Using r2SCAN as run in the unnamed plane-wave code, calculations are performed for ZnSe (zinc blende) at several values of the share of Zn replaced by Be until its lattice parameter a lies within 0.03 Å of 5.28 Å. For this question, the available settings are 0, 25, 50, 75 and 100 %. Runs at any setting in between cannot be made.

The first calculation, at 50 %, gives 5.42 Å.

With the value above the target and only one run available, it is not clear in which direction to proceed, so the setting is tried at 75 % as well. This gives 5.29 Å. This is within the tolerance, and the search ends here after two runs.